For Re (hcp), the in-plane stress depends on the biaxial strain in the (0001) plane. This search finds the biaxial strain in the (0001) plane that gives an in-plane stress of 15.243 GPa, within 2.000 GPa. The calculations are done with PBEsol in VASP. The available settings are limited to -2.4, -1.2, +1.2 and +2.4 %.

Run one uses +1.2 %. It yields 8.383 GPa. The current value is too low. It is known that more stretching needs more tensile stress. The search therefore moves to +2.4 %, which gives 15.953 GPa.

This value lies within the tolerance. The search is complete after two runs. From the runs, the setting for exactly 15.243 GPa is estimated at about +2.29 % by interpolation.